Matching a target minimum direct gap within crystals of space group P-4m2

Which of 10 crystals of space group P-4m2 has a minimum direct gap of 3.464 eV, within 0.100 eV? I calculate the minimum direct gap with HSE06 in VASP, one candidate at a time. I took the structures from an earlier relaxation with PBE.

The mean atomic mass of all candidates is known beforehand. It is given in the following table.

\begin{tabular}{lr}
\hline
candidate & mean atomic mass (u) \\
\hline
TiGeO4 & 30.7 \\
InBP2 & 46.9 \\
ZrTi3O8 & 30.2 \\
YTaO4 & 55.6 \\
ZnCdSe2 & 83.9 \\
KLiPbN2 & 56.3 \\
AlGa2InSb4 & 96.0 \\
AgInTe2 & 119.5 \\
LuNbO4 & 55.3 \\
Al4AsP3 & 34.5 \\
\hline
\end{tabular}

The choice follows what earlier results show for crystals of space group P-4m2, namely that the minimum direct gap tends to fall as the mean atomic mass rises.

My first run is for ZnCdSe2, and the result is 1.705 eV. That is too low, so I take a crystal with a lower mean atomic mass next: LuNbO4, whose mean atomic mass is 55.3 u. It gives 3.409 eV. With this crystal the search is complete after two runs.